At which biaxial strain in the (001) plane does AlH3O3 (P2_12_12_1) have a band gap of 5.524 eV? A deviation of up to 0.030 eV is accepted. The search uses PBE calculations run in GPAW. The set of accessible settings is limited to -2, -1, 0, +1 and +2 %.

A first run at 0 % gives 5.755 eV. The result lies above the target. The direction of change is not yet known. A second run follows at +1 %. It gives 5.619 eV. The last two results define a straight line. It meets the target near +1.7 %. The next run is at +2 %, the nearest available setting, and gives 5.470 eV. Between +1 % and +2 % there is no further setting. Their results enclose the target of 5.524 eV. Each result is outside the tolerance. The nearest is +2 %. It gives 5.470 eV. The target would be reached at about +1.6 % on a straight line.